Target: a minimum direct gap of 2.64 eV ± 0.10 eV, sought among 8 crystals that contain oxygen. Each candidate is a separate BLYP calculation in Quantum ESPRESSO 7.5. Before these calculations, all geometries had been optimised using HSE06. The candidates and their previously known mean atomic mass are listed here.

| candidate | mean atomic mass (u) |
|---|---|
| Sr3SiO (Pnma) | 61 |
| LaBiO4 (C2/c) | 69 |
| WO3 (P4/nmm) | 58 |
| CaPb2O5 (C2/c) | 67 |
| InGaZnO4 (R3m) | 45 |
| Cu2O (Pn-3m) | 48 |
| ZrO2 (P4_2/nmc) | 41 |
| CaSi2O5 (C2/c) | 22 |

Earlier results for crystals that contain oxygen show that those with a higher mean atomic mass mostly have a smaller minimum direct gap, and this guided the choice of candidates.

Starting with Sr3SiO, the calculated minimum direct gap is 0.37 eV. As the result falls short of the target, the next candidate has a lower mean atomic mass. InGaZnO4 (45 u) yields 1.37 eV. On a linear estimate the target corresponds to a mean atomic mass of about 25 u. Among those left, CaSi2O5 lies closest with 22 u. Its result is 5.47 eV. Taking the last two results as points on a straight line places the target at a mean atomic mass near 38 u. With 41 u, ZrO2 is the nearest remaining candidate. It gives 4.21 eV. The search ended without a match. On the results gathered and the rule that guided the search, the wanted crystal should have a mean atomic mass between 41 u and 45 u, but none of the untried candidates falls in that range. The closest result was that of InGaZnO4, at 1.37 eV.